### Picking out one of the bromine-doped crystals by its substitution energy

The question is which of 13 bromine-doped crystals reaches a substitution energy of 0.87 eV, give or take 0.06 eV. Each candidate gets its own SevenNet-l3i5+D3(BJ) calculation in SevenNet. Here is the distance to the site's neighbours of each candidate, from earlier calculations:

| candidate | crystal structure | defect | mean distance to neighbours (Å) |
|---|---|---|---|
| CuInS2 | P-4m2 | Br-doped, cell of 32 atoms | 2.7848 |
| SrTiO3 | cubic perovskite | Br-doped, cell of 40 atoms | 2.2996 |
| Sn2SeS3 | R-3m | Br-doped, cell of 24 atoms | 2.8899 |
| AlPS4 | P222 | Br-doped, cell of 24 atoms | 2.6929 |
| BaIF | P4/nmm | Br-doped, cell of 24 atoms | 3.9418 |
| GaSe | P6_3/mmc | Br-doped, +2.4% biaxial strain in the (0001) plane, cell of 32 atoms | 2.7120 |
| SnSeS | P3m1 | Br-doped, cell of 27 atoms | 2.9032 |
| GaTe | P-6m2 | Br-doped, cell of 32 atoms | 2.7689 |
| W3MoS8 | Pmm2 | Br-doped, cell of 24 atoms | 2.5875 |
| Hf2Se3S | P3m1 | Br-doped, cell of 24 atoms | 2.7797 |
| Sb2Te2S | R3m | Br-doped, cell of 35 atoms | 3.0731 |
| Zr2Hf3Se7S3 | P3m1 | Br-doped, cell of 45 atoms | 2.8170 |
| Al4TeSe2S | P3m1 | Br-doped, cell of 32 atoms | 2.5930 |

Here's a helpful pattern: among bromine-doped crystals, the distance to the site's neighbours and the substitution energy tend to move in opposite directions. A larger distance to the site's neighbours mostly means a lower substitution energy.

We begin with Br-doped BaIF and get a substitution energy of -0.47 eV. Too low. Next is Br-doped Sb2Te2S, whose distance to the site's neighbours is smaller at 3.0731 Å, and it gives -0.55 eV. So Br-doped Sb2Te2S took us further from the target, even though distance to the site's neighbours said otherwise. Distance to the site's neighbours is only a rough guide, and the search continues. Since the result is below the target, we pick Br-doped GaSe with its smaller distance to the site's neighbours of 2.7120 Å. That gives -0.07 eV. Since the result is below the target, we pick Br-doped W3MoS8 with its smaller distance to the site's neighbours of 2.5875 Å. That gives 0.84 eV. That matches the target of 0.87 eV within the tolerance, so this crystal is the one we wanted.